Among 10 films that contain germanium, one with an ionisation energy of 6.647 eV is sought. The tolerance is 0.100 eV. Calculations run one by one with the unnamed plane-wave code and r2SCAN+D3(BJ)-ATM.

Earlier calculations provide the mean nearest-neighbour distance for all candidates. The table gives them.

| candidate | crystal structure | film | mean nearest-neighbour distance (Å) |
|---|---|---|---|
| ThGeO4(001) | I4_1/a | 8.6 Å | 1.86 |
| Cu2GeS3(010) | Cc | 11.3 Å | 2.22 |
| Si2GeSnC2(11-20) | P3m1 | 5.3 Å | 1.96 |
| SiGeN2O(001) | P2_1 | 4.8 Å | 1.70 |
| GeO2(110) | rutile | 6.3 Å | 1.81 |
| Al2SiGeO7(010) | Cm | 11.8 Å | 1.70 |
| CdGeAs2(110) | I-42d | 8.4 Å | 2.46 |
| MgGeN2(100) | Pna2_1 | 13.8 Å | 1.87 |
| SiGeO4(010) | P2_1/c | 8.7 Å | 1.76 |
| Ca2Ge3O8(110) | C2/m | 10.3 Å | 1.88 |

Earlier results for films that contain germanium show a trend. Those with a larger mean nearest-neighbour distance mostly have a lower ionisation energy. This guides the choice of candidate.

For MgGeN2(100), the first candidate, the ionisation energy is 4.995 eV. This is below the target. The next candidate should have a smaller mean nearest-neighbour distance. The choice is SiGeN2O(001) (1.70 Å), which gives 6.678 eV. This result meets the target of 6.647 eV. The search ends with this crystal.